For NiAuSe2 (Amm2), the pressure is varied until the mean nearest-neighbour distance comes within 0.0020 Å of 2.3867 Å. All runs use PBEsol in VASP 6.6.1. Only 0, 1.5, 3, 4.5 and 6 GPa can be used as settings.

Starting at 3 GPa gives a value of 2.3662 Å.

So far the result is too low. Since pressure usually brings the atoms closer together, the search moves to 0 GPa. The value there is 2.3867 Å. The search ends here, after two runs. The result is within the tolerance.